Selecting from crystals that contain germanium by shear modulus

Goal: among 13 crystals that contain germanium, a crystal with a shear modulus of 60.3 GPa (within 3.0 GPa). Each candidate was run singly with MACE-MPA-0 in MACE. The volume per atom of each candidate was already known from earlier calculations:

```
candidate           structure  volume per atom (Å³)
HfNbSiGeO8              I-4m2                  11.3
Pt3IrSi2Ge2                Pm                  15.8
Ge2Sn4Se3S3              P2/m                  24.7
Si3Ge3Sn2                  Pm                  25.0
NbMo2Si5Ge                 Cm                  14.1
GeTeO4                   Cmmm                  12.3
CdRe3Ge2               P6/mmm                  18.2
Hf2GeN4                P2_1/m                  14.7
Zr4Si5Ge3                  Cm                  17.2
Si11GeSn2C2                Cm                  19.1
TiGeO3       cubic perovskite                  11.8
MgCdGe2O6                  R3                  10.9
HfSiGe2O8                C222                  11.1
```

For crystals that contain germanium, earlier results showed volume per atom and shear modulus moving in opposite directions: where the volume per atom was larger, the shear modulus was mostly lower. The candidates were chosen accordingly.

1. The search began with Si11GeSn2C2. Result: 29.6 GPa.
2. To bring the value up toward the target, a smaller volume per atom was tried: Hf2GeN4, at 14.7 Å³, which gave 43.1 GPa.
3. The last result was below the target. Next was GeTeO4, chosen for its smaller volume per atom of 12.3 Å³, and it gave 60.1 GPa.

That matched the target of 60.3 GPa within the tolerance, and the search among crystals stopped here.